# GeSnTeS (P4/mmm) with the pressure varied to match a required mean nearest-neighbour distance

Using MACE-MPA-0 in MACE, we searched for the pressure at which the mean nearest-neighbour distance of GeSnTeS (P4/mmm) equalled 2.9057 Å within 0.0040 Å. Only 0, 2, 4 and 6 GPa were open to calculation, so the answer had to be chosen from among these values.

At 0 GPa, the first calculation gave 2.9421 Å. The result so far was too high. Since pressure usually brings the atoms closer together, the next run used 2 GPa, which gave 2.9070 Å. With 2.9070 Å at 2 GPa, the target of 2.9057 Å was met after two runs.